## Setting biaxial strain in the (001) plane so that TiZn (CsCl type) has the wanted in-plane stress

Question: at which biaxial strain in the (001) plane does the in-plane stress of TiZn (CsCl type) reach -0.98 GPa, within 0.10 GPa? Answered with WC calculations in SIESTA 5.4.2. Runs are limited to -1.6, -0.8, +0.8 and +1.6 %.

First run at +1.6 %: 1.40 GPa. The last result is too high, and more stretching needs more tensile stress. The next run therefore uses -0.8 % and gives -0.57 GPa.

From a linear estimate, the target lies at about -1.30 %. Running the nearest setting, -1.6 %: -0.99 GPa. That is near enough to -0.98 GPa, so the search ends after three runs.